Using AM05 in SIESTA, we went through 13 crystals that contain selenium one candidate at a time, looking for one with a volume per atom of 22.9 Å³, within 0.4 Å³. For guidance we list the known mean atomic mass of each candidate:

| candidate | mean atomic mass (u) |
|---|---|
| MgCd4HgSeS5 (Cm) | 76.2 |
| Zn2Pb6Te5Se3 (Amm2) | 140.6 |
| Pb2SeS (P4/mmm) | 131.4 |
| BaSrSn2Se6 (Imm2) | 93.6 |
| Mg4Te2SeS (C2/m) | 57.9 |
| ZnHg3TeSe2S (Pm) | 123.1 |
| Hg3Pb3TeSe2S3 (P31m) | 133.8 |
| Pb2TeSe (R3m) | 155.2 |
| Mg3Hg4Se5S2 (R3m) | 95.3 |
| PbSe (NiAs type) | 143.1 |
| MnZnSeS (R3m) | 57.8 |
| In2Se3 (R-3c) | 93.3 |
| Sc2GaInSe6 (P-3m1) | 74.8 |

Earlier work on crystals that contain selenium shows that their mean atomic mass and volume per atom mostly rise together: a higher mean atomic mass tends to mean a larger volume per atom. This informs our choice.

For In2Se3, the first candidate, we obtain 26.3 Å³. This is too high, so we turn to a crystal with a lower mean atomic mass: Sc2GaInSe6, whose mean atomic mass is 74.8 u. It gives 25.9 Å³. Since the value is too high, the next candidate should have a lower mean atomic mass. We chose MnZnSeS, with 57.8 u, and found 17.4 Å³. This is too low, so we turn to a crystal with a higher mean atomic mass: Mg4Te2SeS, whose mean atomic mass is 57.9 u. It gives 22.7 Å³. That result lies within the tolerance, which makes this crystal the one sought. The search took four runs in total.